**Search over strain along [100] under uniaxial stress for the volume per atom of Si2Sn (Cm)**

At which strain along [100] under uniaxial stress does Si2Sn (Cm) have a volume per atom of 24.458 Å³? Tolerance 0.020 Å³. Runs use PBEsol in the unnamed plane-wave code. Settings are limited to 0, +1.2, +2.4 and +3.6 %. Other values cannot be run.

Started at +2.4 %. Result: 24.610 Å³. Value too high at this point. Stretching a crystal usually gives it more volume, so we try 0 % next. The run gives 24.326 Å³. A line through the last two points hits the target near +1.1 %. Closest option is +1.2 %. Got 24.471 Å³. That is within the tolerance. We stop here.